Calculations with PBE in CP2K determine the biaxial strain in its plane that brings the ionisation energy of PtSnSe2S2 (single layer) to 5.60 eV within 0.02 eV. Only the settings 0, +1.5, +3 and +4.5 % are available for runs.

First run at +4.5 % gives 5.81 eV. With the value from the extreme setting too high, the search moves inward to +3 %, which gives 5.71 eV. A straight line through the last two runs reaches the target at about +1.3 %. The nearest available setting, +1.5 %, gives 5.60 eV. That matches 5.60 eV within tolerance, and the search stops here, after three runs.

Below are all runs, in the order they were made.

| strain (%) | ionisation energy (eV) |
|---|---|
| 4.5 | 5.81 |
| 3 | 5.71 |
| 1.5 | 5.60 |